Aim: find the biaxial strain in the (100) plane at which AlGa5In2N8 (Cm) has a minimum direct gap of 0.95 eV, within 0.01 eV. Method: PBEsol, run in VASP 6.6.1. Calculations are limited to 0, +1.5, +3 and +4.5 %.

First run at 0 %: the result is 1.15 eV. Since the first run sat at the edge of the available settings and its value was too high, the remaining settings all lie on one side. Of these, +3 % is tried next and gives 1.09 eV. Still short of the target, so the search continues in the same direction to +4.5 %, giving 0.95 eV. That is within the tolerance, so the search ends here.